Using MACE-MPA-0 in MACE, the transverse speed of sound is calculated candidate by candidate until one of the 11 crystals of space group P2/m comes within 0.10 km/s of 2.22 km/s.

Earlier calculations give the mean nearest-neighbour distance for every candidate, as listed here.

```
candidate   mean nearest-neighbour distance (Å)
Fe3NiPt3Ir                                 2.63
NiAu2Pt                                    2.76
NaFe2S4                                    2.35
ZnFe6Ge                                    2.49
In2NiCu                                    2.64
TaSbO5                                     1.95
Ti3GeO8                                    1.94
YScAlN3                                    2.22
YScInN3                                    2.34
TaNbMo2                                    2.76
AlIn3Cu4O8                                 1.93
```

Among crystals of space group P2/m, a larger mean nearest-neighbour distance has mostly gone with a lower transverse speed of sound in earlier results, and the search uses this as a guide.

1. Starting with Fe3NiPt3Ir, the calculation gives 2.59 km/s.
2. Since the value is above the target, a candidate with a larger mean nearest-neighbour distance is chosen: NiAu2Pt, at 2.76 Å. Its result is 1.58 km/s.
3. The last two results, joined by a straight line, point to a mean nearest-neighbour distance near 2.68 Å. Next is In2NiCu, whose mean nearest-neighbour distance of 2.64 Å is the closest remaining. The result is 2.21 km/s.

For In2NiCu, the result of 2.21 km/s meets the target. In total, three runs were needed.